Goal: a density of 5.177 g/cm³ for Mg4Zn3O7 (R3m), within 0.020 g/cm³, by tuning the biaxial strain in the (11-20) plane. Calculations: r2SCAN in VASP 6.6.1. I can only run the calculations at -4.5, -3, -1.5 and 0 %.

At 0 % the result is 5.076 g/cm³.
So far the result is too low. I know that stretching a crystal usually lowers its density, so the next setting to try was -3 %. It gave 5.287 g/cm³.
The linear estimate from the last two runs is about -1.4 %. I used -1.5 %, the closest setting, and got 5.183 g/cm³.
This is within tolerance, so the search ends after three runs.